Target: a Debye temperature of 370.0 K, within 9.0 K. Candidates: 11 crystals with the half-Heusler structure. Method: PBE in SIESTA, one candidate per run. The table lists the known mean atomic mass of each candidate.

| candidate | mean atomic mass (u) |
|---|---|
| TiPdSi | 60.8 |
| LiMgSn | 50.0 |
| CoPtSi | 94.0 |
| ZnAlAu | 96.4 |
| TaNiSi | 89.2 |
| VNiSi | 45.9 |
| HfNiSi | 88.4 |
| TiPtSi | 90.3 |
| TiPtGe | 105.2 |
| NiMoSi | 60.9 |
| NbNiSi | 59.9 |

Earlier results for crystals with the half-Heusler structure show that a higher mean atomic mass mostly goes with a lower Debye temperature. This guides the choice. The search starts with TiPtGe, which gives 304.3 K. This is too low, so the next candidate has a lower mean atomic mass: TiPtSi, at 90.3 u. It gives 362.0 K. This is the crystal the search was looking for.